My goal was a minimum optical phonon frequency of 80.4 cm⁻¹ for HfTe2 (single layer), within 0.5 cm⁻¹, by adjusting the biaxial strain in its plane. I did the calculations in the unnamed plane-wave code at the PBE level. Runs are possible only at 0, +1, +2 and +3 %.

At 0 %, the first result was 87.3 cm⁻¹.

The value from my first run was too high, and that run had used the last setting available in that direction. That left one side only, so I tried +2 % and got 80.5 cm⁻¹. This meets the target of 80.4 cm⁻¹ within the tolerance, and I ended the search after two runs.